## ScAlO3 (R32): adjusting pressure to reach a given density

This entry determines, by rigid-ion Morse calculations in LAMMPS 22 Jul 2025, the pressure at which ScAlO3 (R32) attains a density of 3.976 g/cm³ within 0.006 g/cm³. For this question I am restricted to runs at 0, 2, 4 and 8 GPa.

The run at 4 GPa comes first and gives 4.008 g/cm³. The value so far is too high. Since pressure raises the density, I move to 0 GPa, which gives 3.944 g/cm³. A straight line through the last two runs reaches the target at about 2.0 GPa. The nearest setting available is 2 GPa, which gives 3.977 g/cm³. This is within the tolerance, so I stop here.